This page follows a search among 10 films that contain oxygen for a band gap of 2.2 eV, within 0.1 eV. Each candidate gets its own HSE06 calculation in the unnamed code. For each candidate, we already know the mean nearest-neighbour distance from previous calculations. The table collects these values.

```
candidate       crystal structure    film  mean nearest-neighbour distance (Å)
SnPb3O6(11-20)                R-3   5.9 Å                                2.066
Bi2SO2(001)                  Pnnm   9.5 Å                                2.261
CaSnO3(10-11)                 R-3   4.5 Å                                2.105
Mg2V2O7(110)                 C2/m  10.1 Å                                1.753
MoO2(311)                fluorite   8.9 Å                                1.987
Pb3O4(100)                   Pbam  17.0 Å                                2.200
ScZrTaO6(100)              P4_2nm   9.6 Å                                1.951
NiMoO4(110)                  Cmcm   9.4 Å                                1.789
SrW2O6(010)                  C2/m  17.6 Å                                1.933
Sr3Al2O6(101)              I4/mmm  11.0 Å                                2.019
```

Earlier results for films that contain oxygen suggest a rule of thumb. If the mean nearest-neighbour distance is larger, the band gap is mostly smaller, and this steers the search.

The first candidate is Mg2V2O7(110), and its band gap comes out as 4.6 eV.

This is too high, so we move to a crystal with a larger mean nearest-neighbour distance: CaSnO3(10-11), with 2.105 Å. It gives 3.9 eV.

Too high, so we pick Bi2SO2(001), with a larger mean nearest-neighbour distance of 2.261 Å, and get 1.3 eV.

Fitting a straight line to the last two results gives about 2.207 Å for the mean nearest-neighbour distance. The closest candidate left is Pb3O4(100) (2.200 Å), which yields 2.2 eV.

This is the crystal we look for, and no further candidates are needed.